## A search of crystals that contain tin for a given band gap

Which of 10 crystals that contain tin has a band gap of 6.28 eV, within 0.10 eV? The band gap is calculated for one candidate at a time with r2SCAN in the unnamed plane-wave code.

The following values of mean nearest-neighbour distance come from earlier calculations on the candidates.

```
candidate      structure  mean nearest-neighbour distance (Å)
Cr3Sn           P6_3/mmc                                 2.45
Li2SnF6            P-31m                                 1.99
ScPdSn      half-Heusler                                 2.76
CaCoNiSn2          I-4m2                                 2.68
ZnSnS2             P-4m2                                 2.47
BaHfTiSnO6         F-43m                                 2.16
Ag2Au3Sn            C2/m                                 2.86
GeSn         zinc blende                                 2.65
SnC             wurtzite                                 2.18
Ge3SnSe8              C2                                 2.38
```

A guide for the search comes from earlier results for crystals that contain tin. Within this group, a larger mean nearest-neighbour distance mostly goes with a smaller band gap. Starting with CaCoNiSn2, the calculated band gap is 0.00 eV. Since the value is too low, the next crystal should have a smaller mean nearest-neighbour distance. The choice is Li2SnF6, at 1.99 Å, and it yields 6.32 eV. That is within the tolerance, so this is the crystal the search was meant to find.